Ionisation energy of SiGe3 (P6_3mc) as a function of thickness of a hydrogen-capped film with (10-10) faces

For SiGe3 (P6_3mc), the thickness of a hydrogen-capped film with (10-10) faces is to be found at which the ionisation energy equals 4.55 eV to within 0.03 eV. The question is answered by calculations with PBE, using VASP. The structures used here were obtained beforehand by relaxation with PBEsol. No settings other than 3.4, 6.9, 10.3 and 13.7 Å were considered in the calculations.

The value obtained in the first run, at 10.3 Å, is 4.43 eV. As the value is too low and a single run gives no direction, a further run at 13.7 Å is required. It gives 4.36 eV. The last step moved away from the target. A run at 3.4 Å, on the other side, gives 4.87 eV. The target lies between the results at 3.4 Å and 10.3 Å, so 6.9 Å, which lies between them, is taken next. It gives 4.57 eV. The deviation from the target is within the tolerance. The search was therefore closed.